The task was to find a crystal with a minimum direct gap of 3.41 eV, within 0.20 eV, among 10 crystals that contain selenium. Calculations used r2SCANh in VASP 6.6.1, one crystal after another. We did not relax the structures here. That had been done earlier with PBEsol.

For each candidate, the mean atomic mass was known in advance. The table gives it.

```
candidate            mean atomic mass (u)
Sc2GaInSe6 (R3)                        75
Sr2SeSO6 (Pm)                          38
BeSe (zinc blende)                     44
Zn2Cd2TeSe2S (P3m1)                    84
Ti3SnSe8 (P-4)                         75
Cd2Hg2SeS3 (P3m1)                     100
Pb2SeSO6 (Pm)                          62
MgZn2Se2S (Cmc2_1)                     58
Mg5ZnSe6 (Cmmm)                        55
AlInCu2Se4 (I-4)                       73
```

Among crystals that contain selenium, a higher mean atomic mass had mostly gone with a smaller minimum direct gap in earlier results. We used this to choose.

A first calculation on Zn2Cd2TeSe2S gave a minimum direct gap of 0.85 eV. That was too low. So a crystal with a lower mean atomic mass came next: MgZn2Se2S, with 58 u. It gave 3.31 eV. That was within the tolerance, so this crystal was the one sought. No more crystals were tried.